Question: at which share of Ti replaced by Hf does the volume per atom of TiO2 (P4_2/mnm) reach 12.31 Å³, within 0.10 Å³? We answer this with PBEsol calculations in VASP 6.6.1. The list of possible settings is fixed: 0, 25, 50, 75 and 100 %. Runs at other settings are not possible.

Starting point: 0 %. This gives 10.35 Å³. Run one sat at the edge of the available settings. The value it gave was too low. So the search can only move one way from here. Next up is 25 %, which gives 10.85 Å³. A linear estimate from the last two points puts the target near 98 %. We run 100 %, the closest setting. It gives 12.34 Å³. This value is close enough to the target of 12.31 Å³. The search took three runs.

Below is a record of each run. The first row is the first run made.

| share replaced (%) | volume per atom (Å³) |
|---|---|
| 0 | 10.35 |
| 25 | 10.85 |
| 100 | 12.34 |